For Si3Sn (R3m), the share of Si replaced by Ge required for a volume per atom of 25.781 Å³ within 0.100 Å³ is located by successive PBE runs in GPAW. Calculations are available only at the following settings: 0, 33.3, 66.7 and 100 %.

The search starts at 0 %, giving 24.001 Å³. An extreme setting was tried first. Its result was too low, which leaves only the settings on one side of it. Of these, 33.3 % is run next and gives 24.986 Å³.

A straight line through the last two runs reaches the target at about 60 %. The nearest available setting, 66.7 %, gives 25.832 Å³. The target of 25.781 Å³ is thus reached within tolerance after three runs.